For ZrFe6Ge6 (P6/mmm), the biaxial strain in the (11-20) plane is sought at which the density of states near the Fermi level equals 1.00 states/eV per atom within a tolerance of 0.01 states/eV per atom. The density of states near the Fermi level is calculated with PBEsol using GPAW. Structural relaxation had been performed separately, with r2SCAN, before the values reported here were computed. Calculations are available only at -2.4, -1.2, 0, +1.2 and +2.4 %.

The first run, at 0 %, gives 0.92 states/eV per atom. The value is lower than the target. To establish which way to proceed, a second calculation is performed at -1.2 %, which yields 0.97 states/eV per atom.

A straight line through the two most recent results suggests the target near -1.9 %. The closest available setting is at -2.4 %, and there the value is 1.02 states/eV per atom. The target of 1.00 states/eV per atom lies between the results for -2.4 % and -1.2 %, which are neighbouring settings, but neither result is within the tolerance. The closer of the two is -2.4 %, with 1.02 states/eV per atom. Linear interpolation between the two results reaches the target at about -1.9 %.